This brief seeks the pressure that brings the maximum zone-centre phonon frequency without LO shift of Si7Sn (R3) to 486.2 cm⁻¹ within 2.0 cm⁻¹, using PBEsol in VASP. Runs can be performed only at 0, 1.5, 3, 4.5 and 6 GPa.

A first run at 0 GPa yields 475.9 cm⁻¹. The search began at one end of the range, where the value came out too low. Moving to the only side left, 3 GPa gives 493.8 cm⁻¹. From the last two runs, a linear estimate places the target at roughly 1.7 GPa. The run at 1.5 GPa, the nearest setting, yields 485.3 cm⁻¹. That meets the target of 486.2 cm⁻¹ within the tolerance, and the search stops after three runs.